For YMoSe3 (P3m1), the biaxial strain in the (0001) plane is sought at which the maximum atomic spin moment amounts to 1.169 μB, with a tolerance of 0.030 μB. Calculations with PBE+D3(BJ) in VASP 6.6.1 serve to find it. The settings open to calculation are restricted to 0, +1.2, +2.4 and +3.6 %.

The first run, at 0 %, gives 1.049 μB. A value that is too low was obtained in the first run, which used the end point of the range of settings. The remaining settings all lie on one side of it, and +2.4 % is taken next. It gives 1.589 μB.

The target lies between the results at 0 % and +2.4 %, so the next run is made at +1.2 %, between the two. It gives 1.184 μB. With this result the target of 1.169 μB is reached within the tolerance, and the search is ended. The setting at which exactly 1.169 μB would be reached is estimated by interpolation between the runs as about +1.07 %.